You want to know what biaxial strain in the (110) plane brings the mean nearest-neighbour distance of YNi2B2C (I4/mmm) to 1.8478 Å, give or take 0.0020 Å. I find out with PBEsol in VASP. I can run the calculations at -1.5, 0, +1.5 and +3 % and at no other settings.

I start at −1.5 % and get 1.8304 Å.

So far the value comes out too low. I choose 0 % next because stretching a crystal usually moves its atoms apart, and it gives 1.8469 Å.

It falls within the tolerance, which ends the search after two runs.